We want the share of Sc replaced by Ga that brings the density of ScInN2 (R-3m) to 7.517 g/cm³. A deviation of up to 0.070 g/cm³ is accepted. The runs use PBEsol, in VASP. Bear in mind that the runs are limited to 0, 33.3, 66.7 and 100 %.

At 0 %, the starting point, the value is 6.562 g/cm³. The first setting was the outermost one available. Its value was too low. So the remaining choices all lie on one side. We try 33.3 % next and obtain 7.001 g/cm³.

A linear estimate from the last two points puts the target near 72 %. We run at 66.7 %, the closest setting on offer, and get 7.487 g/cm³. That is close enough to 7.517 g/cm³. The search stops after three runs.